Target: effective hole mass of 0.445 mₑ ± 0.030 mₑ among 11 crystals that contain nitrogen. Candidates are calculated one by one with PBEsol in SIESTA 5.4.2.

From earlier calculations, the band gap of each candidate is known:

```
candidate	structure	band gap (eV)
HfSi4GeN8	Pm	2.625
InBN2	R3m	0.864
Y2Sc2GaIn2N7	Imm2	1.152
YSc2Ga2N5	R3m	0.775
GaBN2	R3m	2.781
YScAl2In2N6	P3m1	1.361
YScAlGaN4	P2/m	0.717
ZrSiGeN4	I2_12_12_1	2.543
Y2InN3	Immm	1.153
YScAlN3	C2/c	0.449
Si3N4	P6_3/m	4.006
```

Among crystals that contain nitrogen, a larger band gap has mostly gone with a larger effective hole mass in earlier results. The search uses this to pick candidates.

First candidate: YScAlGaN4, effective hole mass 0.229 mₑ. Below target. Next is YScAl2In2N6, with a larger band gap of 1.361 eV: 0.674 mₑ. Linear estimate: target near band gap 1.030 eV. Y2Sc2GaIn2N7, at 1.152 eV, is closest among those left and gives 0.460 mₑ. This crystal meets the target within the tolerance. The search stops here.